Here the search is over 10 crystals of two elements for a maximum zone-centre phonon frequency without LO shift of 468.1 cm⁻¹, allowing 10.0 cm⁻¹. The calculations are done one at a time with PET-OMAD-S in UPET 0.3.1.

Each candidate's mean atomic mass is known beforehand and shown below.

```
candidate             mean atomic mass (u)
Mg2Pb (antifluorite)                  85.3
NbMo2 (I4/mmm)                        94.9
Al3Cu4 (C2/m)                         47.9
HgSe (zinc blende)                   139.8
SiC (Imm2)                            20.0
TaPd2 (Immm)                         131.3
KF (rock salt)                        29.0
ZnAl4 (Ccce)                          34.7
NiCu (R-3m)                           61.1
WS2 (P4_2/mnm)                        82.7
```

In crystals of two elements, the mean atomic mass and maximum zone-centre phonon frequency without LO shift have tended to move in opposite directions in earlier results: a higher mean atomic mass mostly means a lower maximum zone-centre phonon frequency without LO shift. That guides the search. First up is HgSe, and its maximum zone-centre phonon frequency without LO shift is 124.9 cm⁻¹. Too low, so the next choice is WS2, whose mean atomic mass is lower at 82.7 u. The result is 499.1 cm⁻¹. Drawing a straight line through the last two points, the target corresponds to a mean atomic mass near 87.4 u. The nearest remaining crystal is Mg2Pb (85.3 u), which gives 199.2 cm⁻¹. So the search stops here without a hit. From what we have computed and the rule we followed, the mean atomic mass of the wanted crystal should lie between 82.7 u and 85.3 u. None of the remaining untried candidates lies there, and the nearest value we found was 499.1 cm⁻¹, for WS2.